We searched among 12 crystals that contain tungsten for one with an effective hole mass of 1.2 mₑ, within 0.1 mₑ, calculating the effective hole mass with PBE in Quantum ESPRESSO for one candidate at a time. Values of the band gap for all candidates are available from earlier calculations and are listed below.

| candidate | structure | band gap (eV) |
|---|---|---|
| Al3Ga3WO12 | R3 | 3.0 |
| WSi2PbO8 | Pm | 0.5 |
| Na2ZrWCl6 | P-3m1 | 0.4 |
| W2Pb6Br3ClO10 | Amm2 | 2.5 |
| Li2TiWO6 | R3 | 3.0 |
| Li2WGeO6 | R-3 | 2.7 |
| Ca2WMoO8 | C2 | 3.2 |
| Li2ZrWO6 | R3 | 3.2 |
| WSe3 | P4/ncc | 0.6 |
| CdW2SnO8 | P2 | 1.5 |
| Ga3In3WO12 | R3 | 2.0 |
| SrCaW2O8 | I-4 | 4.3 |

Earlier results for crystals that contain tungsten show that those with a larger band gap mostly also have a larger effective hole mass, and this trend guided the choice among the candidates.

The search started with Li2ZrWO6, whose effective hole mass comes out as 2.2 mₑ. As the value lies above the target, the search continued with Ga3In3WO12, which has a smaller band gap of 2.0 eV and gives 4.4 mₑ. The value for Ga3In3WO12 departs further from the target, against the expected trend, so the band gap evidently does not determine the outcome on its own. We nevertheless continued the search. As the value lies above the target, the search continued with Na2ZrWCl6, which has a smaller band gap of 0.4 eV and gives 0.2 mₑ. A straight line through the last two results puts the target at a band gap of about 0.8 eV. Of the candidates left, WSe3 comes nearest, with 0.6 eV. It gives 1.2 mₑ. This crystal is therefore the one sought, and the search ended after four runs.